For KAgO2 (Cmcm), the strain along [100] under uniaxial stress is adjusted until the transverse strain comes to -0.06 %, within 0.01 %. The transverse strain is calculated with PBEsol in VASP 6.6.1. Runs are available only at -1, -0.5, +0.5 and +1 %.

The first run, at -0.5 %, gives 0.08 %. The last result was too high. The next setting was chosen on the side indicated by a known effect. That effect is that a crystal that is stretched in one direction usually shrinks across it. With +1 %, the value is -0.13 %. The last two runs, joined by a straight line, point to about +0.50 %. The next run is at +0.5 %, the nearest setting. It gives -0.06 %. This is within the tolerance of the target, so the search stops.